The question for W4MoN5 (P-6m2) is this: at which biaxial strain in the (0001) plane does its mean nearest-neighbour distance come to 2.1655 Å, within 0.0010 Å? Calculations with PBEsol in VASP 6.6.1 will tell us. We should keep in mind that runs are possible only at -2, -1, 0, +1 and +2 %.

Our first run is made at 0 % and returns 2.1709 Å. So far the result is too high. Physics tells us that stretching a crystal usually moves its atoms apart, and following that hint we move to -2 %, where the value comes out at 2.1593 Å. The straight line through the two most recent runs crosses the target at about -0.9 %. Taking the closest available setting, -1 %, we find 2.1653 Å. This meets the target of 2.1655 Å within the tolerance, which brings the search to an end.

The table below collects all of the runs just described, listed in the order in which they were carried out.

<table>
<tr><th>strain (%)</th><th>mean nearest-neighbour distance (Å)</th></tr>
<tr><td>0</td><td>2.1709</td></tr>
<tr><td>-2</td><td>2.1593</td></tr>
<tr><td>-1</td><td>2.1653</td></tr>
</table>